Looking for the right formation energy among crystals that contain tantalum

The search is for one of 10 crystals that contain tantalum with a formation energy of -0.2734 eV/atom, give or take 0.0600 eV/atom. Each candidate is calculated in turn with PBE in VASP. We can start from earlier results, which give the following values of mean nearest-neighbour distance for the candidates.

| candidate | mean nearest-neighbour distance (Å) |
|---|---|
| TaRu3O8 (Cmmm) | 1.975 |
| Ta4Al7Co (Imm2) | 2.718 |
| TaNb2VC4 (R3m) | 2.193 |
| Ta2Nb2CN3 (P4/mmm) | 2.216 |
| BaSrTaInO6 (F-43m) | 2.205 |
| Ta3AlC2 (P6_3/mmc) | 2.310 |
| TiTa2Nb2WN6 (P-6) | 2.076 |
| Ta2MoN3 (P-6) | 2.077 |
| TaGaSn2O6 (P4/mmm) | 2.123 |
| ZrTa2 (I4/mmm) | 2.876 |

Previous results give us a rule of thumb for crystals that contain tantalum. When their mean nearest-neighbour distance is larger, their formation energy is mostly higher too, and this guides the choice.

1. We start with Ta2Nb2CN3, which comes out at -0.8707 eV/atom.
2. That falls short of the target, which points to a larger mean nearest-neighbour distance. The choice is Ta3AlC2, with a mean nearest-neighbour distance of 2.310 Å, and it comes out at -0.6155 eV/atom.
3. Since the value falls short, we look for a larger mean nearest-neighbour distance and choose Ta4Al7Co, with 2.718 Å. Its result is -0.2340 eV/atom.

This is the crystal we were looking for.